Target: mean nearest-neighbour distance of Co3RuSi8 (Cmmm) equal to 2.32 Å, tolerance 0.01 Å. Variable: pressure. Method: PET-OMat-S. Program: UPET. Runs are available only at the following settings: 0, 4, 8 and 12 GPa.

First run: setting 0 GPa, result 2.34 Å. As pressure usually brings the atoms closer together, a value that is too high indicates on which side to continue. The next run uses 4 GPa and yields 2.32 Å. This meets the target within the tolerance, which concludes the search.